We calculate the density of 11 crystals that contain carbon one by one with PET-OMat-S in UPET until one reaches 5.021 g/cm³ within 0.400 g/cm³. Below, we list the mean atomic mass of each candidate, available before the search.

```
candidate  structure  mean atomic mass (u)
Ge12SnC3          Pm                 64.14
Ca2Ag2TeC      P-6m2                 72.58
NbW2C3         P-6m2                 82.77
Re6GeSnC2     P4/mmm                133.26
HfTaWC3         I4mm                 96.55
Ta2NbSiC2       I4mm                 84.49
KCO2            Pbam                 20.78
TaV2C3         P-62c                 53.14
TiSi2SnC2       P3m1                 41.13
Hf4AlInC2      P-6m2                109.97
Hf6VSiC4       P-6m2                 99.83
```

Among crystals that contain carbon, a higher mean atomic mass mostly goes with a higher density, according to earlier results. The search uses this to pick candidates.

First we calculate NbW2C3 and obtain 10.936 g/cm³.

The result is too high, so we move to a crystal with a lower mean atomic mass: TiSi2SnC2, with 41.13 u. It gives 4.732 g/cm³.

The result identifies this crystal as the one sought, which completes the search.